### Solving for the biaxial strain in the (0001) plane at which LiMg7 (P-6m2) reaches a target volume per atom

We seek the biaxial strain in the (0001) plane at which LiMg7 (P-6m2) has a volume per atom of 21.902 Å³, within 0.030 Å³. The calculations use AM05 in VASP. We can run the calculation at -0.5, 0, +0.5 and +1 %, and at no other setting.

The search begins at 0 %. This gives 22.068 Å³. The value so far is too high. We know that stretching a crystal usually gives it more volume. The next setting is therefore −0.5 %. It gives 21.890 Å³. The target of 21.902 Å³ is met within the tolerance. The search stops here.